## Screening crystals that contain tellurium for a target formation energy

To find which of 10 crystals that contain tellurium reaches a formation energy of -1.134 eV/atom, to within 0.030 eV/atom, the candidates go through r2SCAN calculations in VASP 6.6.1 one at a time.

The mean atomic mass of every candidate is already known and listed below.

| candidate | structure | mean atomic mass (u) |
|---|---|---|
| Pb4TeSe2S | P4/mmm | 143.3 |
| Cd5Te4Se | I-4 | 115.1 |
| Ga2TeSeS | Cc | 75.6 |
| ZrAlAgTe4 | I-4 | 105.2 |
| Mg5ZnTe6 | P-31m | 79.4 |
| Hg6Te5S | P-4m2 | 156.1 |
| ZnHg5Te6 | I222 | 152.8 |
| Al3Te4 | Fd-3m | 84.5 |
| YGa3Te4 | I422 | 101.1 |
| Sc2GeTe2S2 | I-4m2 | 68.8 |

The search is guided by earlier results for crystals that contain tellurium, in which a higher mean atomic mass usually came with a higher formation energy.

1. We begin with ZrAlAgTe4. Its formation energy comes out as -0.539 eV/atom.
2. The result is too high. Aiming lower, we pick a candidate with a lower mean atomic mass, namely Ga2TeSeS with 75.6 u, and obtain -0.660 eV/atom.
3. Since the result is too high, the search turns to Sc2GeTe2S2, whose mean atomic mass is lower at 68.8 u. Its result is -1.141 eV/atom.

That is close enough to the target to end the search, after three runs, with this crystal.